### Adjusting biaxial strain in the (001) plane to reach a target mean nearest-neighbour distance for Pb5Te3Se2 (C2/m)

Using MACE-MPA-0 in MACE 0.3.16, I search for the biaxial strain in the (001) plane that gives Pb5Te3Se2 (C2/m) a mean nearest-neighbour distance of 3.150 Å, with a tolerance of 0.001 Å. Runs are possible at -1, -0.5, 0, +0.5 and +1 %, and at no settings outside this list.

I start at 0 %, which gives 3.144 Å. So far the result has been too low. Stretching a crystal usually moves its atoms apart, which is why I chose +1 % for the next run. The result was 3.154 Å. The straight line through the last two results crosses the target at about +0.60 %. At the nearest setting, +0.5 %, I get 3.149 Å. This result is close enough to the target of 3.150 Å, and I end the search after three runs.

All runs described so far are summarized below, listed in the order they were made.

```
strain (%)	mean nearest-neighbour distance (Å)
0	3.144
1	3.154
0.5	3.149
```